## A search over the biaxial strain in the (001) plane for a given mean nearest-neighbour distance of AlIn2SbP2 (Imm2)

Task: find the biaxial strain in the (001) plane that gave AlIn2SbP2 (Imm2) a mean nearest-neighbour distance of 2.5165 Å, to within 0.0010 Å. The calculations were done with WC in SIESTA 5.4.2. The available settings were -3, -2, -1 and 0 %, and no calculations were made between or beyond them.

We began at 0 % and obtained 2.5416 Å. At this stage the value was too high. It is known that stretching a crystal usually moves its atoms apart. The search therefore continued with -1 %, and the result was 2.5330 Å.

The linear estimate from the last two runs was about -2.9 %. The closest setting available was -3 %, and it gave 2.5159 Å. With the result inside the tolerance around the target of 2.5165 Å, the search finished after three runs.